**Finding a target electron affinity in films with (110) faces**

Which of 9 films with (110) faces has an electron affinity of 5.039 eV, within 0.100 eV? We calculate the electron affinity one candidate at a time with LDA in SIESTA 5.4.2.

The table lists the band gap of each candidate from earlier calculations.

| candidate | crystal structure | film | band gap (eV) |
|---|---|---|---|
| Rb2Ag5Br7(110) | – | 14 Å, Rb at the surface | 1.25 |
| InN(110) | zinc blende | 5.3 Å | 0.64 |
| MgZnO2(110) | P4/mmm | 10.6 Å | 1.63 |
| CuBr(110) | zinc blende | 10.1 Å | 1.20 |
| HgTe(110) | – | 7 Å, Te at the surface | 1.12 |
| CsRb2I3(110) | – | 10 Å, Rb at the surface | 3.00 |
| Hf2Sn3O10(110) | – | 7 Å, Hf at the surface | 1.62 |
| HgSe(110) | zinc blende | 13.0 Å | 0.44 |
| CsTl2I3(110) | – | 10 Å, Tl at the surface | 1.67 |

Earlier results show a trend for films with (110) faces. A larger band gap usually comes with a smaller electron affinity. We choose candidates with this in mind.

1. We start with Rb2Ag5Br7(110), which gives 0.695 eV.
2. Too low. Next is InN(110), whose band gap is smaller, at 0.64 eV. The result is 4.731 eV.
3. From the last two results, a straight line gives about 0.59 eV for the band gap. We take HgSe(110) (0.44 eV) and get 4.973 eV.

This crystal is the one we were looking for.